Among 11 crystals that contain gallium, I looked for one with a minimum direct gap of 3.1 eV, within 0.1 eV, calculating the minimum direct gap with LDA in VASP for one candidate at a time. The calculations used crystal structures that had previously been relaxed with r2SCAN. Below is the mean atomic mass of every candidate, which did not need to be calculated:

```
candidate	mean atomic mass (u)
ZnGa2GeN4 (I-42m)	41.7
Li2GaInO4 (C2/m)	32.8
Al3GaSb4 (R3m)	79.7
YGaIn2N4 (Pm)	55.5
GaIn3O6 (R3)	51.0
Al4GaN5 (R-3m)	24.8
GaInO3 (R32)	46.5
Ga7As6P (R3m)	69.2
Ga3As2P (I-4m2)	65.0
Sc2AlGaN4 (I-4)	30.3
ScGaSiGeO7 (P1)	29.8
```

In earlier results for crystals that contain gallium, the mean atomic masses and minimum direct gaps mostly move in opposite directions, a higher mean atomic mass going with a smaller minimum direct gap. I used this when choosing among the candidates.

1. The first calculation, for Al4GaN5, gave 4.0 eV.
2. As the value was too high, I moved to Li2GaInO4, whose mean atomic mass of 32.8 u is higher. It gave 3.1 eV.

This is the crystal sought. The search took two runs in total.